Calculations with optB88-vdW, run in CP2K, are used to find the biaxial strain in the (001) plane at which W3MoS8 (Imm2) has a band gap of 0.756 eV to within 0.008 eV. Before the calculations, the structures were relaxed using PBE+D3(BJ). Only the following settings can be calculated: -1.6, -0.8, 0, +0.8 and +1.6 %.

Starting at 0 % gives 0.841 eV.

As the value is too high and the direction is not yet known, the next run is at +1.6 %. It yields 0.915 eV.

From the last two runs, a linear estimate places the target at roughly -1.84 %. The run at -1.6 %, the nearest setting, yields 0.753 eV.

The result is close enough to the target, and no further runs are needed.

All runs described above are listed below in the order in which they were carried out.

```
strain (%)  band gap (eV)
0                   0.841
1.6                 0.915
-1.6                0.753
```